### The minimum optical phonon frequency of crystals of space group Cm: a targeted search

Among 10 crystals of space group Cm, we seek one whose minimum optical phonon frequency equals 50.69 cm⁻¹ within 4.00 cm⁻¹. The minimum optical phonon frequency is computed with PBE in VASP 6.6.1, for a single candidate per run.

For each candidate, the bulk modulus is known from previous calculations, as listed here.

| candidate | bulk modulus (GPa) |
|---|---|
| MgZn3Se4 | 52.8 |
| YAlIn2N4 | 127.6 |
| Sc2TiSiO7 | 141.1 |
| Ga3SbAsP | 58.0 |
| Si5SnC6 | 194.2 |
| Sc2SiGeO7 | 143.7 |
| ZnCdHg2S4 | 54.9 |
| YAlGaN3 | 154.8 |
| Y2ScInN4 | 160.5 |
| Nb2AsP | 174.3 |

To guide the choice, we rely on a trend seen in earlier results for crystals of space group Cm: where the bulk modulus is higher, the minimum optical phonon frequency is mostly higher as well.

We start with YAlGaN3 and obtain a minimum optical phonon frequency of 132.67 cm⁻¹. We are above the target and go to a lower bulk modulus: the calculation for Ga3SbAsP, with a bulk modulus of 58.0 GPa, yields 63.10 cm⁻¹. The value exceeds the target. A candidate with a lower bulk modulus is MgZn3Se4 (52.8 GPa), and its result is 50.52 cm⁻¹. That meets the target of 50.69 cm⁻¹, so the search stops with this crystal.